At which biaxial strain in the (010) plane does the in-plane stress of Ge3C (C2/m) come to -2.21 GPa, within 0.40 GPa? This was determined from PBE calculations in the unnamed plane-wave code. Within this study, runs can be made at -2, -1, +1 and +2 % and at no other setting.

A first calculation at +2 % results in 3.72 GPa. At this stage the result was too high. It is known that more stretching needs more tensile stress, so +1 % was chosen next, giving 1.95 GPa. From a straight line through the two most recent points, the target lies at roughly -1.4 %. At -1 %, the closest setting available, we obtain -2.10 GPa. This lies within the tolerance, and the search for -2.21 GPa ended after three runs.